## ZrCuPb (P6_3/mmc): setting the mean nearest-neighbour distance by biaxial strain in the (0001) plane

At what biaxial strain in the (0001) plane does the mean nearest-neighbour distance of ZrCuPb (P6_3/mmc) reach 2.79 Å, within 0.01 Å? Calculations with PET-OMAD-S in UPET answer this. We may pick from -1.2, 0, +1.2 and +2.4 %. No other setting can be run.

Run one is at 0 %. It yields 2.76 Å. Our value is too low. Because stretching a crystal usually moves its atoms apart, the search moves toward +1.2 %. That run gives 2.79 Å. It meets the tolerance. In total the search took two runs.